At which pressure does the mean nearest-neighbour distance of WAsI (P-6m2) reach 2.6645 Å, within 0.0007 Å? Calculations with PBE+D3(BJ) in VASP answer this. Sampling is restricted to 0, 1, 2 and 3 GPa, with nothing in between.

At 1 GPa, the first run gives 2.6695 Å.

So far the result is too high. Because pressure usually brings the atoms closer together, the search turns to 2 GPa. The run there gives 2.6649 Å. This falls within the tolerance, so the search for 2.6645 Å ends with two runs.